To see at which biaxial strain in the (001) plane Rb2Se (antifluorite) attains a density of 3.23 g/cm³, within 0.01 g/cm³, we run a sequence of calculations with MS2 in GPAW. The calculations are limited to a fixed set of settings, namely -0.75, 0, +0.75 and +1.5 %, and no values in between are available.

A first run at 0 % yields 3.20 g/cm³. The value so far is too low. Since stretching a crystal usually lowers its density, the next setting should lie on the side this indicates, and so we take −0.75 %, which gives 3.23 g/cm³. That lies within the tolerance of the target, so the search ends here.